### Mg3Zn2O5 (I4/mmm): setting the lattice parameter a with the pressure

The question here is at which pressure the lattice parameter a of Mg3Zn2O5 (I4/mmm) reaches 3.004 Å, within 0.005 Å. We answer it with PET-OMat-S calculations in UPET. The available settings are limited to 0, 5, 10 and 20 GPa.

The first calculation is done at 0 GPa. It comes out at 3.034 Å. Our current value is too high, and pressure usually shortens the lattice parameters. The search therefore moves to 10 GPa, which gives 2.978 Å. A straight line through the last two runs reaches the target at about 5.4 GPa. The nearest setting available is 5 GPa, which gives 3.004 Å. That is within the tolerance, so the search ends here.